The goal is a Debye temperature of 118.70 K, within 5.00 K, for RbI (rock salt), and the setting we vary is the share of Rb replaced by Li. All runs use PET-OMAD-S in UPET. Runs are only possible at the following settings: 0, 25, 75 and 100 %.

A first run at 0 % comes out at 106.64 K. The first run used the setting at the very end of the range, and its result came out too low. That leaves only the settings on one side of it, so the next run used 75 %, which gave 157.71 K. Drawing a straight line through the last two results puts the target near 18 %, so we run at 25 %, the closest setting available, and get 118.50 K. This meets the tolerance, and the search is finished.